We want the biaxial strain in the (0001) plane that brings the in-plane stress of ZrTiPb2O6 (R3m) to 1.641 GPa, with a tolerance of 0.300 GPa. To find it, we run calculations with CHGNet 0.3.0 in the chgnet package at several settings. Keep in mind that results can be obtained for -1.6, -0.8, +0.8 and +1.6 % only, so those are the settings we can check.

The first run, at +1.6 %, gives 3.143 GPa. So far the result is too high. Here it helps that more stretching needs more tensile stress. Following that, we move to -0.8 %, which gives -1.623 GPa.

Using a linear estimate through the last two points gives about +0.84 %. The nearest setting is +0.8 %, and there the value is 1.627 GPa. The result falls within the tolerance, so the search is finished after three runs.